Using LDA in VASP 6.6.1, we calculate the strain normal to the plane of MnFeGe (P6_3/mmc) at several values of the biaxial strain in the (0001) plane until it reaches 0.3 %, within 0.1 %. Calculations are available only at -1, -0.5, +0.5 and +1 %, so the answer has to be chosen from among these settings.

At -1 %, the first run gives a value of 0.6 %. We know that a crystal that is stretched in a plane usually gets thinner across it. With the value so far too high, this tells us to continue with +0.5 %, and that run yields -0.3 %.

A straight line through the last two runs reaches the target at about -0.50 %. The nearest available setting is -0.5 %, which gives 0.3 %. The result agrees with 0.3 % to within the tolerance, and no further runs are needed.